We look for the strain along [111] under uniaxial stress at which Ni3Ge (Cu3Au type) has a mean nearest-neighbour distance of 2.4832 Å, within 0.0007 Å, using PBEsol in VASP. Keep in mind that runs can be done only at 0, +0.8, +1.6 and +2.4 %.

The first run, at 0 %, gives 2.4932 Å. An extreme setting was used first, and the result was too high. The remaining candidates all lie on one side of it. Next is +0.8 %, with a result of 2.4880 Å.

From the last two runs, a linear estimate places the target at about +1.54 %. At +1.6 %, the nearest available setting, we obtain 2.4831 Å. The run at +1.6 % gives 2.4831 Å, which meets the target of 2.4832 Å. This took three runs.